Data on Zr3HfO8 (P4/mmm): pressure and the resulting change in volume per atom

The change in volume per atom of Zr3HfO8 (P4/mmm) is to be brought to -1.115 %, within 0.080 %, by adjusting the pressure. Each setting is calculated with PET-OMAD-S+D3(BJ) using UPET 0.3.1. Calculations are available only at the following settings: 1.5, 3, 4.5 and 6 GPa.

The search begins at 1.5 GPa, which gives -0.557 %. The first run was made at a setting at one end of the range, and its value was too high, so only settings on one side remain. The next run therefore uses 3 GPa, which gives -1.095 %. This value is acceptable, being within the tolerance, and the search concludes with two runs in all.